# Searching crystals of space group Cm for a chosen density

We search 12 crystals of space group Cm for a density of 6.810 g/cm³, within 0.100 g/cm³, calculating one candidate at a time with PBEsol in CP2K.

For each candidate, the table gives the known mean atomic mass.

```
candidate   mean atomic mass (u)
Nb2B2SO7                    29.3
GeSn3Pb4                   157.2
AlGaAsN                     46.4
HfSnC2                      80.3
Si6GeC                      31.6
Cd3HgS4                     83.3
TiSiN2O                     24.0
Lu2AlGaS5O                  62.3
HfAlGaMoO8                  41.6
Ge2BiSbTe5                 123.8
RbPTeH2O3                   36.8
TiCrCN                      31.5
```

Earlier results on crystals of space group Cm point to a trend: where the mean atomic mass is higher, the density is mostly higher. This trend guides the choice.

First we calculate AlGaAsN, which gives a density of 4.651 g/cm³.

Too low. A higher mean atomic mass should help, so we try Ge2BiSbTe5 (123.8 u) and get 6.492 g/cm³.

The value is too low. Next comes GeSn3Pb4, whose mean atomic mass of 157.2 u is higher, and it gives 6.803 g/cm³.

This crystal meets the requirement, and we end the search.